For GeSnS2 (single layer), which strain along the line at right angles to a shortest lattice vector under uniaxial stress gives an electron affinity of 4.10 eV within 0.01 eV? Calculations with rev-vdW-DF2 in Quantum ESPRESSO 7.5 decide. Restriction: the setting is limited to -1.5, -0.75, 0, +0.75 and +1.5 %.

Starting at -1.5 %: 3.98 eV. Since the first run already sat at an end of the range and came out too low, every remaining candidate lies on one side of it. Next: 0 %. Result: 4.04 eV. The last two runs, joined by a straight line, put the target near +1.50 %. Run at +1.5 %, the closest available: 4.10 eV. The result lies within the tolerance around the target 4.10 eV. The search stops after three runs.